## Screening crystals that contain silicon for a target minimum direct gap

Which of 13 crystals that contain silicon has a minimum direct gap of 5.034 eV, within 0.200 eV? The minimum direct gap is calculated with PBE0@PBE in GPAW 26.7.0, one candidate at a time. The crystal structures were relaxed beforehand with PBEsol.

Known mean atomic mass of the candidates:

| candidate | structure | mean atomic mass (u) |
|---|---|---|
| K2Hg3Si2S8 | C2 | 66 |
| Si3Sn | P-4m2 | 51 |
| SiGe3O8 | C2/m | 31 |
| HfSi2O6 | C222 | 37 |
| Si2CN4 | P2_1/m | 18 |
| ZnSiS3 | Cc | 38 |
| SiGe | Pmma | 50 |
| ZrSi7C8 | P3m1 | 24 |
| Si2PbC3 | I-4m2 | 50 |
| Hf2SiN4 | R3m | 63 |
| SiO2 | P3_121 | 20 |
| HfSi2GeO8 | Pm | 36 |
| MgSiSe3 | R-3 | 58 |

Earlier results for crystals that contain silicon show that a higher mean atomic mass mostly goes with a smaller minimum direct gap. This guides the choice among the candidates.

The search starts with ZnSiS3, whose minimum direct gap comes out as 4.311 eV. To bring the value up, SiGe3O8 with a lower mean atomic mass (31 u) is calculated next: 4.923 eV. With the result inside the tolerance of the target, this crystal is the one sought. The search took two runs.